The question is at which biaxial strain in the (11-20) plane the in-plane stress of BaSi2 (CdI2 type) reaches 1.5 GPa, within 0.2 GPa. We answer it with PBEsol calculations in VASP. We can only run the calculation at a fixed set of settings, namely -1.5, -0.75, +0.75 and +1.5 %.

We start at -0.75 % and get -0.8 GPa.

The current value is too low. It is known that more stretching needs more tensile stress. Following that, the next setting is +1.5 %, with a result of 1.6 GPa.

That meets the target of 1.5 GPa within the tolerance. The search took two runs in total.

For exactly 1.5 GPa, interpolation between the runs gives a setting of about +1.406 %.